# A target electron affinity among films with (11-20) faces

Among 14 films with (11-20) faces, we look for one with an electron affinity of 4.584 eV, to within 0.100 eV. Each candidate is calculated in turn, with RPBE in SIESTA. The crystal structures had been relaxed beforehand, using PBEsol. Here is the band gap for each candidate, taken from earlier calculations.

```
candidate          crystal structure    film  band gap (eV)
GeTe(11-20)                      R3m  10.4 Å           0.54
GaInAs2(11-20)                   R3m   6.2 Å           0.38
CdHgTeSe(11-20)                  R3m   6.7 Å           1.30
ZnSnN2(11-20)                   P3m1   6.8 Å           0.25
NaScO2(11-20)                   R-3m   6.3 Å           3.39
Al5AsP2N2(11-20)                 R3m   5.4 Å           0.55
LaLuY2O6(11-20)                 P3m1   5.5 Å           3.07
GaInN2(11-20)                   P3m1   6.7 Å           1.09
Li2AlAuAs2(11-20)                R3m   4.3 Å           1.87
MgCd3Se3S(11-20)                 R3m  10.6 Å           1.93
MgScGaO4(11-20)                  R3m   6.6 Å           3.45
AlIn2AsP2(11-20)                P3m1   8.2 Å           1.35
AlGaO3(11-20)                    R3c   7.3 Å           2.35
LaMg2TaO6(11-20)                 R-3  11.1 Å           3.93
```

Earlier results give a guide for films with (11-20) faces: when the band gap is larger, the electron affinity is mostly smaller. The first candidate is Li2AlAuAs2(11-20), and its electron affinity comes out as 2.536 eV. Since the result is below the target, we pick ZnSnN2(11-20), with a smaller band gap of 0.25 eV. Result: 4.636 eV. This crystal meets the target, and we stop after two runs.